Finding a crystal with the wanted electron affinity among films with (110) faces that contain selenium

Using r2SCAN in VASP, we go through 12 films with (110) faces that contain selenium one by one, looking for an electron affinity of 4.307 eV within 0.040 eV. We took structures that had already been relaxed with PBEsol. For each candidate, the band gap from earlier calculations is as follows.

```
candidate          crystal structure                     film  band gap (eV)
HgSe(110)                          –   9 Å, Se at the surface          0.803
GeSe2(110)                     I-42d                    6.1 Å          1.609
LiAsSe2(110)                    C2/m                    5.4 Å          0.486
Si3SeO5(110)                       –  11 Å, Se at the surface          3.008
Sn7Se5S2(110)                   C2/m                    8.1 Å          0.837
CdSe(110)                zinc blende                   12.9 Å          1.607
Hg2SeS(110)                        –    9 Å, S at the surface          0.811
ZnSe(110)                zinc blende                   12.0 Å          2.313
ZrSiSeO3(110)                      –   9 Å, Se at the surface          1.581
Sn4Pb2Te3Se3(110)               P2/m                    3.8 Å          0.522
Cd2As2SeO6(110)                    –  11 Å, Se at the surface          2.090
SnSeS(110)                    I4_1md                   10.6 Å          0.815
```

Among films with (110) faces that contain selenium, a larger band gap has mostly gone with a smaller electron affinity in earlier results. We use that to guide the choice.

First up is HgSe(110), with an electron affinity of 4.684 eV. Being too high, this points towards a larger band gap. The candidate CdSe(110), with a band gap of 1.607 eV, gives 4.352 eV. Following a straight line through the two latest results, we aim for a band gap of about 1.716 eV. That points to GeSe2(110) (1.609 eV), which gives 4.301 eV. This is the crystal we were looking for, so the search stops here.